Target: a density of 3.335 g/cm³, within 0.100 g/cm³, among 11 crystals that contain boron. Method: PBEsol in Quantum ESPRESSO 7.5, one candidate per run. For every candidate, the mean atomic mass is known in advance:

| candidate | mean atomic mass (u) |
|---|---|
| LiAuSi2B2 (P-3m1) | 46.95 |
| AlGa2BN4 (P-42m) | 29.16 |
| In2BSb3 (Imm2) | 100.95 |
| Al2BP3 (I-4m2) | 26.28 |
| In2BAsP2 (I-4m2) | 62.89 |
| MnB (I4_1/amd) | 32.87 |
| Ga2InB2P5 (I-4m2) | 43.08 |
| B12SbP (R3m) | 20.18 |
| LiSiBO4 (I-4) | 15.69 |
| CsBe2BO3F2 (R32) | 27.53 |
| AlB2SbN2 (Cm) | 33.06 |

A guide for the search comes from earlier results for crystals that contain boron. Within this group, a higher mean atomic mass mostly goes with a higher density.

1. The first candidate is LiSiBO4, with a density of 2.752 g/cm³.
2. The result lies below the target, which points to a higher mean atomic mass. The next candidate is Al2BP3, with 26.28 u, and it gives 2.533 g/cm³.
3. With Al2BP3 the value moved away from the target, contrary to the rule of thumb. The mean atomic mass evidently does not decide everything, and the search goes on. Because the last result falls short of the target, Ga2InB2P5 is taken next for its higher mean atomic mass of 43.08 u. Its result is 4.163 g/cm³.
4. From the last two points, a straight line suggests a mean atomic mass of about 34.55 u. Among those left, AlB2SbN2 is closest at 33.06 u. Its result is 3.679 g/cm³.
5. Joining the last two results by a straight line gives a mean atomic mass of roughly 25.94 u for the target. The nearest candidate left is CsBe2BO3F2 (27.53 u), and it gives 3.374 g/cm³.

This value satisfies the tolerance, and the search among the crystals stops with this one.